Which of 14 crystals that contain scandium has a density of states near the Fermi level of 0.33 states/eV per atom, within 0.03 states/eV per atom? We calculate the density of states near the Fermi level with r2SCAN in the unnamed plane-wave code, one candidate at a time. The geometry of each crystal comes from an earlier relaxation with PBE, a separate method.

Each candidate's mean atomic mass is known in advance and appears in the table.

```
candidate	mean atomic mass (u)
ScAg2 (I4/mmm)	87
Sc2Ni2I3N3 (P-6m2)	63
Sc2Fe2N3Cl3 (P-6m2)	35
Sc5PN4 (R-3m)	31
ScMnO3 (R-3c)	30
ScTa2V (Pmm2)	114
ScTaP2Cl2 (R-3m)	60
GdScSi2 (Amm2)	65
ScNbInC (P6_3mc)	66
NaY2ScS4 (C2/m)	47
ScZn2AuPd4 (R-3m)	100
ScHf2V (Pmm2)	113
Sc2Co2N3Cl3 (P-6m2)	36
ScZr2V (Pmm2)	70
```

When we look at earlier results for crystals that contain scandium, a higher mean atomic mass tends to go with a higher density of states near the Fermi level. That gives us a sensible way to choose.

To begin, we take ScMnO3, which gives 0.11 states/eV per atom. Too low. The next candidate should have a higher mean atomic mass, so we take ScTaP2Cl2, at 60 u, and get 0.48 states/eV per atom. From a linear estimate through the last two points, the target lay near a mean atomic mass of 48 u. The nearest candidate left was NaY2ScS4, with 47 u. Its result was 0.34 states/eV per atom. This lies within the tolerance, so the search ends with this crystal.